**NaCNO (R3m): search over share of Na replaced by Li for a target lattice parameter a**

Calculations with MACE-MPA-0 in MACE 0.3.16 were used to find the share of Na replaced by Li that brought the lattice parameter a of NaCNO (R3m) to 6.16 Å, within 0.02 Å. Runs were possible only at 0, 33.3, 66.7 and 100 %.

The first run, at 0 %, gave 6.36 Å.

The result of the first run, made at an end of the range of settings, was too high. That left only the settings on one side. 66.7 % was tried next and gave 6.16 Å. That met the target within the tolerance. The search was closed after two runs.